# Searching crystals of four elements for a target effective hole mass

Among 13 crystals of four elements, we look for a crystal whose effective hole mass equals 0.614 mₑ within 0.050 mₑ. Each candidate is calculated in turn with LDA in the unnamed code.

Earlier calculations provide the minimum direct gap for every candidate, as the following table shows.

| candidate | structure | minimum direct gap (eV) |
|---|---|---|
| AlGa3SbP3 | Pmm2 | 0.719 |
| ScInCdO4 | R3m | 1.335 |
| SrTiSeO2 | Pmm2 | 1.085 |
| Mg8Te2Se3S3 | P3m1 | 1.311 |
| Ti2Pt2SiGe | P-4m2 | 0.892 |
| Mg3Pb5Te6Se2 | Cm | 0.682 |
| Zr2SnPbO6 | Pmm2 | 1.689 |
| MgAl2SnO6 | R32 | 1.699 |
| Lu3GaInN5 | R3m | 1.466 |
| NaLaZr2O6 | Cm | 3.529 |
| LaLuAl2O6 | I-42m | 3.781 |
| ScAlGa2S6 | R3 | 1.550 |
| TiTl4SnF12 | P-3m1 | 3.653 |

Earlier results for crystals of four elements show that those with a larger minimum direct gap mostly have a larger effective hole mass, and this trend guides the choice among the candidates. The search begins with ScInCdO4, which yields 2.019 mₑ. Being above the target, this points to a crystal with a smaller minimum direct gap, and Mg3Pb5Te6Se2, at 0.682 eV, yields 0.588 mₑ. This crystal therefore matches the target of 0.614 mₑ, and the search stops after two runs.